## The strain along [100] under uniaxial stress at which Co2SiGe (P2_1) reaches a target volume per atom

This section records a search for the strain along [100] under uniaxial stress that brings the volume per atom of Co2SiGe (P2_1) to 11.919 Å³, with a tolerance of 0.010 Å³. All runs use PBE in GPAW 26.7.0. Calculations are available only at the following settings: 0, +1.5, +3 and +4.5 %.

The first setting tried is 0 %, and the value there is 11.706 Å³. It is known that stretching a crystal usually gives it more volume. With the current value too low, the next run therefore uses +3 % and returns 11.845 Å³. A straight line through the last two runs reaches the target at about +4.6 %. The nearest available setting is +4.5 %, which gives 11.921 Å³. The result agrees with the target of 11.919 Å³ within the tolerance, so the search stops here.

The table below lists every run described above, in the order in which it was carried out.

<table>
<tr><th>strain (%)</th><th>volume per atom (Å³)</th></tr>
<tr><td>0</td><td>11.706</td></tr>
<tr><td>3</td><td>11.845</td></tr>
<tr><td>4.5</td><td>11.921</td></tr>
</table>